Among 12 crystals of space group I2_12_12_1, a crystal with a volume per atom within 0.60 Å³ of 22.48 Å³ is sought. Each candidate is calculated in turn with LDA, using CP2K 2026.2.

The known mean atomic mass of the candidates is as follows.

```json
[
  {"candidate": "SiGeSnN4", "mean atomic mass (u)": 39.4},
  {"candidate": "MgPbAsP", "mean atomic mass (u)": 84.4},
  {"candidate": "MgGeAsP", "mean atomic mass (u)": 50.7},
  {"candidate": "MgSiAsP", "mean atomic mass (u)": 39.6},
  {"candidate": "CdGeAsP", "mean atomic mass (u)": 72.7},
  {"candidate": "AsNO", "mean atomic mass (u)": 35.0},
  {"candidate": "AlBPN", "mean atomic mass (u)": 20.7},
  {"candidate": "MgSnAsP", "mean atomic mass (u)": 62.2},
  {"candidate": "AlGaAsP", "mean atomic mass (u)": 50.7},
  {"candidate": "AlGaSbAs", "mean atomic mass (u)": 73.3},
  {"candidate": "InAgTeS", "mean atomic mass (u)": 95.6},
  {"candidate": "SiGe", "mean atomic mass (u)": 50.4}
]
```

For crystals of space group I2_12_12_1, earlier results indicate that the volume per atom is mostly larger where the mean atomic mass is higher. The choice of candidates follows this.

For the first candidate, MgPbAsP, the volume per atom comes out as 26.51 Å³.

Above the target, the search moves to a lower mean atomic mass and takes CdGeAsP (72.7 u). This gives 22.89 Å³.

This result lies within the tolerance, so this crystal is the one looked for.